### Search among films with (110) faces for a target ionisation energy

To find which of 13 films with (110) faces reaches an ionisation energy of 4.69 eV within 0.10 eV, we ran HSE06@PBE calculations in GPAW 26.7.0, one candidate at a time. The crystal structures had been relaxed with PBEsol before these calculations. Each candidate's band gap had been calculated earlier. These values are given below.

| candidate | crystal structure | film | band gap (eV) |
|---|---|---|---|
| NaF(110) | rock salt | 6.6 Å | 6.93 |
| ZrSnS4(110) | Imma | 10.3 Å | 1.99 |
| BeTe(110) | zinc blende | 5.9 Å | 1.82 |
| Cd2TeSe(110) | – | 9 Å, Te at the surface | 1.95 |
| SnC(110) | zinc blende | 7.1 Å, H-capped | 2.91 |
| InSb(110) | – | 12 Å, Sb at the surface | 1.07 |
| RbKCl2(110) | – | 9 Å, Rb at the surface | 5.61 |
| SrTe(110) | rock salt | 9.4 Å | 2.50 |
| Si3GeC2(110) | C222_1 | 13.6 Å | 1.09 |
| Cs2SnCl6(110) | Fm-3m | 3.7 Å | 4.54 |
| Ge2N2O(110) | Cmc2_1 | 9.8 Å | 3.34 |
| LiF(110) | rock salt | 9.9 Å | 8.07 |
| AlP(110) | zinc blende | 7.7 Å | 2.10 |

The choice followed earlier results for films with (110) faces, in which a larger band gap was mostly accompanied by a higher ionisation energy.

First calculated was NaF(110), with an ionisation energy of 8.11 eV.

Too high. The next candidate, Si3GeC2(110), had a smaller band gap of 1.09 eV and came out at 5.03 eV.

Since the result was too high, we chose InSb(110), with a smaller band gap (1.07 eV). Its result was 4.77 eV.

It was within the tolerance, so this crystal was the one sought and the search stopped.